For Sn3N4 (Fd-3m), the question is which pressure gives a band gap of 1.554 eV, with a tolerance of 0.030 eV. The runs use HSE06@PBE in GPAW 26.7.0. The crystal structures had been relaxed with r2SCAN before these calculations. Calculations are available only at 0, 3, 6, 9 and 12 GPa.

The first run, at 3 GPa, gives 1.702 eV. As the value exceeds the target and the direction is not yet known, the next run is at 6 GPa. It gives 1.856 eV. By a linear estimate from the last two runs, the target lies at about 0.1 GPa. The closest setting that can be used is 0 GPa, and it gives 1.541 eV. The result is within the tolerance, and with that the search is complete after three runs.